Calculations with PW91 in SIESTA 5.4.2, made for one candidate at a time, are to find which of 11 crystals that contain antimony has an effective electron mass of 1.05 mₑ, within 0.04 mₑ. From earlier calculations, the band gaps of the candidates are as follows.

| candidate | band gap (eV) |
|---|---|
| LiCr4SbO8 (I-4m2) | 1.04 |
| Al2GaSb2As (Pm) | 0.34 |
| Y2TaSbO8 (P2) | 2.74 |
| YSbO4 (P2/c) | 1.74 |
| Al3Sb2As (I-4m2) | 0.93 |
| ScAlSb2O6 (C2/m) | 1.17 |
| CsSbF6 (R-3) | 4.42 |
| ScGaSb2 (P3m1) | 0.39 |
| Al7Sb4P3 (R3m) | 0.38 |
| B7Sb4P3 (R3m) | 0.42 |
| Ga4SbAsP2 (I-4) | 0.49 |

Among crystals that contain antimony, a larger band gap has mostly gone together with a larger effective electron mass in earlier results, and the choice of candidates follows this trend.

The first candidate is Al2GaSb2As, whose effective electron mass comes out as 0.04 mₑ. Since the value is too low, CsSbF6 is chosen next for its larger band gap of 4.42 eV. It yields 1.04 mₑ. After two runs, CsSbF6 is found to meet the target, with 1.04 mₑ.